We have 11 crystals of four elements, and we want the one whose formation energy comes to −1.3382 eV/atom, give or take 0.1000 eV/atom. Each candidate gets its own PBE calculation in the unnamed plane-wave code.

We start from what earlier calculations tell us about the mean nearest-neighbour distance of each candidate:

```
candidate,structure,mean nearest-neighbour distance (Å)
MgCd2SnO4,P3m1,2.154
K2TaSbO6,P4/mmm,2.174
Cs2SnPbI6,P4/mmm,3.424
Li2MnCoP2,P-4m2,2.354
ScAlGa6O12,P1,1.881
LaMnBiAs,I4/mmm,2.871
YAl3Ga2N6,Cm,1.945
Mg2HfSiO6,R3,1.896
KZr2BiO6,Fm-3m,2.254
Si8Ge3Sn2C3,P3m1,2.202
LiZrNbAu,Pmm2,2.696
```

For crystals of four elements, earlier results suggest that a larger mean nearest-neighbour distance mostly goes with a higher formation energy. That tells us which candidate to try.

First up is Cs2SnPbI6, with a formation energy of −1.0973 eV/atom. The result exceeds the target, so a smaller mean nearest-neighbour distance is needed. LaMnBiAs has 2.871 Å and gives −0.6275 eV/atom. That went the wrong way: LaMnBiAs took us away from the target. The mean nearest-neighbour distance is only a rough guide. To lower the result, a crystal with a smaller mean nearest-neighbour distance is required, and LiZrNbAu, with 2.696 Å, is selected. It gives −0.0385 eV/atom. LiZrNbAu doesn't follow the rule of thumb, since its result lies further from the target. So there is more to it than the mean nearest-neighbour distance. Because the value is too high, the search turns to MgCd2SnO4, which has a smaller mean nearest-neighbour distance (2.154 Å). The calculation gives −1.3277 eV/atom. That settles it: this is the crystal we were looking for, found after four runs.